# Screening crystals of space group R-3m by maximum zone-centre phonon frequency without LO shift

We search 15 crystals of space group R-3m for a maximum zone-centre phonon frequency without LO shift of 430 cm⁻¹ within 20 cm⁻¹, computing one candidate at a time with PBEsol in the unnamed code.

Earlier calculations give the bulk modulus for every candidate. We collect these values in the following table.

```
candidate,bulk modulus (GPa)
In2AsP,77.7
Ca3MgC4N8,79.2
GaInSb2,60.0
KAsO2,95.6
LuCuO2,134.7
K4CdP2,17.6
TiTaSi2,143.9
Ta2Al3Co,184.3
Sc3GaN4,215.9
Ta6Al7,168.2
NbAuN2,215.3
AlGaAu2O4,183.4
TaAlC2,261.1
Cs2Pb2O3,21.9
GaCuS2,77.1
```

Past results for crystals of space group R-3m guide the search. In these crystals a higher bulk modulus mostly means a higher maximum zone-centre phonon frequency without LO shift.

First you compute Sc3GaN4 and get 661 cm⁻¹.

To bring the value down, you take AlGaAu2O4, with a lower bulk modulus (183.4 GPa), and obtain 715 cm⁻¹.

The result for AlGaAu2O4 moves away from the target, against the rule of thumb, so the bulk modulus is not all that counts. The search continues. To bring the value down, you take LuCuO2, with a lower bulk modulus (134.7 GPa), and obtain 685 cm⁻¹.

The value is too high. Next is KAsO2, whose bulk modulus of 95.6 GPa is lower, and the result is 439 cm⁻¹.

The value is close enough to 430 cm⁻¹, so this crystal is the answer.